The task is to find, among 16 crystals of space group P3m1, one with a longitudinal speed of sound within 0.10 km/s of 3.31 km/s. Each candidate requires a separate PBEsol calculation in the unnamed plane-wave code. The table lists the mean nearest-neighbour distance of each candidate as obtained in earlier calculations.

```
candidate	mean nearest-neighbour distance (Å)
GaAlP2	2.3596
HfMoPC	2.3026
InAgSe2	2.5778
WPN	1.8368
ZrMoN	2.1469
AlGaInN3	1.9498
Ta3VC2	2.1302
In6SbAs5	2.6465
Y2GaN3	2.0956
WSiN2	1.8186
ZnCd5Te4Se2	2.6890
TaWSiC	2.2972
Hg4TeSe3	2.6759
ZrHfNb2N4	2.2048
CaZnO2	2.0356
HfTiPC	2.2946
```

Among crystals of space group P3m1, a larger mean nearest-neighbour distance has in earlier results mostly gone with a lower longitudinal speed of sound. The choice of candidates follows this rule.

GaAlP2 is calculated first. Its longitudinal speed of sound is 6.79 km/s. The value is above the target, which calls for a larger mean nearest-neighbour distance. ZnCd5Te4Se2, at 2.6890 Å, gives 3.36 km/s. With this result the crystal matches the target of 3.31 km/s within the tolerance, and the search stops.